One candidate at a time, MEAM calculations in LAMMPS give the Debye temperature of 11 crystals of two elements, until one reaches 445 K within 10 K. The mean atomic mass of each candidate is already known:

| candidate | structure | mean atomic mass (u) |
|---|---|---|
| Co3Pd2 | I4/mmm | 77.93 |
| MnFe3 | Cmmm | 55.62 |
| CoCu | Amm2 | 61.24 |
| Mn3Fe13 | P4/mmm | 55.67 |
| Al6Co | Immm | 31.55 |
| Fe4Ni | R-3m | 56.41 |
| SiC | wurtzite | 20.05 |
| Si7C | P-43m | 26.08 |
| Co7Cu | C2/m | 59.51 |
| Ni4Pd | R-3m | 68.24 |
| CoCu | P4/mmm | 61.24 |

Earlier results for crystals of two elements show that those with a higher mean atomic mass mostly have a lower Debye temperature, which guides the choice. We start with Mn3Fe13, which gives 473 K. Too high, so we move to a higher mean atomic mass: Co7Cu, with 59.51 u, gives 450 K. This crystal satisfies the target within tolerance and is the one sought.